The question is which pressure brings the effective hole mass of W2Te2SeS (P3m1) to 0.895 mₑ, within 0.004 mₑ. Calculations with rev-vdW-DF2 in VASP 6.6.1 answer it. The available settings are 0, 0.5, 1 and 2 GPa. No others can be run.

Run one is at 0 GPa. It gives 0.984 mₑ. The first setting lay at the edge of the range. The resulting value was too high. The search could only continue in one direction. It continued with 1 GPa. The value there is 0.941 mₑ. A straight line through the last two results points to roughly 2.07 GPa. The next run uses 2 GPa, the nearest setting. It yields 0.895 mₑ. This matches the target within the tolerance. The search ends here.